Suppose we need the lattice parameter c of VPtS4 (P2/m) to be 5.9627 Å, to within 0.0010 Å. At which pressure does that happen? Calculations with PBE+D3(BJ) in VASP can tell us. In this tutorial, the only settings we can run are 0, 0.5, 1 and 2 GPa.

At 0 GPa, the first run comes out at 5.9757 Å.

So far the value is too high. Since pressure usually shortens the lattice parameters, the next setting should lie on the side this points to, so we try 1 GPa. It gives 5.9625 Å.

Since this lies within the tolerance, no further runs are needed.

To hit 5.9627 Å exactly, interpolation between the runs points to a setting of about 0.985 GPa.